**Selecting crystals that contain oxygen by density**

Which of 13 crystals that contain oxygen has a density of 5.97 g/cm³, within 0.10 g/cm³? The density is calculated with PET-OMat-S in UPET 0.3.1, one candidate at a time. The candidates and their mean atomic masses, known in advance:

```
candidate         structure  mean atomic mass (u)
YVO3       cubic perovskite                 37.57
KTaO3      cubic perovskite                 53.61
SnSiO4                   P2                 35.13
SrCeAlO4               I4mm                 45.53
KBO2                  Fd-3m                 20.48
GeSnO4                 Cmmm                 42.56
Ga2PbO4                  Cc                 58.66
SiGeO4                 P321                 27.45
VO2                  I4/mmm                 27.65
Li2TaPO6               P4/m                 32.18
PrIO                 P4/nmm                 94.60
BaTiSi3O9             P-6c2                 29.53
RbLaO2                 R-3m                 64.09
```

Among crystals that contain oxygen, a higher mean atomic mass has mostly gone with a higher density in earlier results. The choice of the next candidate relies on this, within crystals that contain oxygen only.

The first candidate is Ga2PbO4, with a density of 6.15 g/cm³. The next candidate, SrCeAlO4, has a lower mean atomic mass of 45.53 u and gives 5.95 g/cm³. With this result the crystal meets the target of 5.97 g/cm³, after two runs in all.